Target: a bulk modulus of 98 GPa, within 5 GPa, among 9 crystals that contain yttrium. Each candidate is calculated separately with PET-OMat-S in UPET. Table: mean nearest-neighbour distance of the candidates, from earlier calculations.

```json
[
  {"candidate": "Y3Sc4N7 (Cm)", "mean nearest-neighbour distance (Å)": 2.28},
  {"candidate": "YScAlN3 (C2/m)", "mean nearest-neighbour distance (Å)": 2.16},
  {"candidate": "Y2GaAg (P4/mmm)", "mean nearest-neighbour distance (Å)": 3.11},
  {"candidate": "YZr2Al3Ni3 (Imm2)", "mean nearest-neighbour distance (Å)": 2.60},
  {"candidate": "Y2Al4GaInN8 (C2/m)", "mean nearest-neighbour distance (Å)": 2.12},
  {"candidate": "YCoS3 (cubic perovskite)", "mean nearest-neighbour distance (Å)": 2.42},
  {"candidate": "YSc8AlN10 (Cmmm)", "mean nearest-neighbour distance (Å)": 2.22},
  {"candidate": "LaY (R-3m)", "mean nearest-neighbour distance (Å)": 3.62},
  {"candidate": "CsYHf2O6 (P4/mmm)", "mean nearest-neighbour distance (Å)": 2.21}
]
```

The selection uses a trend seen in earlier results for crystals that contain yttrium: a larger mean nearest-neighbour distance mostly comes with a lower bulk modulus.

The search begins with YScAlN3, for which the calculated bulk modulus is 177 GPa.

This is too high, so a crystal with a larger mean nearest-neighbour distance is next: YZr2Al3Ni3, with a mean nearest-neighbour distance of 2.60 Å. It gives 116 GPa.

Too high. Moving to a larger mean nearest-neighbour distance, Y2GaAg (3.11 Å) is calculated next and gives 63 GPa.

The closest result was that of YZr2Al3Ni3, 116 GPa. By the computed values and the search rule, the wanted mean nearest-neighbour distance lies between 2.60 Å and 3.11 Å. The list of untried candidates contains none in this range, and the search ends here without a match.